Screening films that contain nitrogen for a target ionisation energy

The question is which of 13 films that contain nitrogen has an ionisation energy of 4.656 eV, within 0.100 eV. The ionisation energy is calculated with LAK in VASP, one candidate at a time. Before these calculations, the structures had been relaxed with a different method, r2SCAN.

For each candidate, the band gap is known from earlier work. The table lists them.

```
candidate       crystal structure    film  band gap (eV)
Al3AsPN(11-20)               P3m1   7.3 Å           1.91
CaCN2(11-20)                 R-3m   7.4 Å           3.20
Li4HN(110)                 I4_1/a   6.8 Å           1.87
B4PN3(010)                     Cm   6.8 Å           1.84
Sc3InN4(100)               I4/mmm   4.5 Å           1.66
B3P2N(100)                   Imm2   6.0 Å           1.46
AlN(110)                rock salt  21.5 Å           1.75
Al2PN(11-20)                  R3m   3.5 Å           3.23
NaNO2(010)                   Imm2   5.4 Å           2.99
Li2CN2(100)                I4/mmm   5.5 Å           3.58
NbN(110)                   I4_1md   5.1 Å           0.29
MgSiN2(010)                Pna2_1  16.2 Å           3.60
Sc4AlN5(010)                 Immm   4.4 Å           1.45
```

Among films that contain nitrogen, a larger band gap has mostly gone together with a higher ionisation energy in earlier results, and we can use that to pick candidates.

For NbN(110), the first one tried, the ionisation energy is 3.047 eV. We are below the target, so I chose Sc3InN4(100), which has a larger band gap (1.66 eV). The calculation gives 4.118 eV. Too low. A larger band gap should help, so Al3AsPN(11-20) is next, with a band gap of 1.91 eV, and it gives 5.545 eV. Fitting a straight line to the last two results gives a band gap of about 1.75 eV. The remaining candidate closest to that is AlN(110) (1.75 eV), and it comes out at 4.724 eV. So this crystal is the one, found after four runs.